Which of 8 crystals that contain oxygen has a c-axis lattice thermal conductivity at 300 K of 2.34 W/(m K), within 0.40 W/(m K)? The c-axis lattice thermal conductivity at 300 K is calculated with PET-OMAD-S in UPET, one candidate at a time. The table below gives the Debye temperature of every candidate, taken from earlier calculations.

| candidate | elastic Debye temperature (K) |
|---|---|
| MgSnB2O6 (R-3) | 685 |
| Ga2O3 (R-3c) | 593 |
| InPO4 (I4_1/amd) | 516 |
| NaCoO2 (R-3m) | 643 |
| ZnCO3 (R-3c) | 570 |
| LaScO3 (P-6m2) | 381 |
| SrWO4 (I4_1/a) | 297 |
| Na2HgO2 (I4/mmm) | 287 |

Among crystals that contain oxygen, earlier results show a common trend: the higher the Debye temperature, the higher the c-axis lattice thermal conductivity at 300 K, in most cases. This trend directs the search.

We start with Ga2O3, which gives 15.85 W/(m K). The last value is too high. Choosing a lower Debye temperature leads to SrWO4, with a Debye temperature of 297 K, which gives 2.07 W/(m K). With a result this close to 2.34 W/(m K), this crystal is the one looked for, and the search is complete.